# Which pressure gives the target lattice parameter a in GeSn2N4 (I-42d)

At which pressure does the lattice parameter a of GeSn2N4 (I-42d) reach 7.226 Å, to within 0.010 Å? Calculations with PBE in VASP answer this. No setting other than 0, 4, 8 and 16 GPa can be run.

First run at 0 GPa: the result is 7.386 Å. 4 GPa is tried next because the value so far is too high and pressure usually shortens the lattice parameters. The result is 7.279 Å. Right direction, too short a step. At 8 GPa, further on, the value is 7.228 Å. That is within the tolerance, so the search ends here.